Finding a target c-axis Drude plasma energy among crystals of space group I4_1md

We search 9 crystals of space group I4_1md for a c-axis Drude plasma energy of 2.46 eV, within 0.09 eV. Each candidate is calculated in turn with PBEsol in VASP 6.6.1.

The volume per atom of each candidate is known from earlier calculations. The values are listed below.

```
candidate,volume per atom (Å³)
TiSiN,11.04
VMoN,10.96
TiMoN,11.80
TiMoC,12.63
TiWN,11.75
WMoC,12.15
TiMoSi,15.80
ZrMoC,14.44
WMoN,11.85
```

For crystals of space group I4_1md, a larger volume per atom mostly goes with a lower c-axis Drude plasma energy. The search uses this trend to pick candidates. For TiWN, the first candidate, the c-axis Drude plasma energy is 3.12 eV. This is too high. So a crystal with a larger volume per atom is next: TiMoC, with a volume per atom of 12.63 Å³. It gives 2.41 eV. This is the crystal that was sought.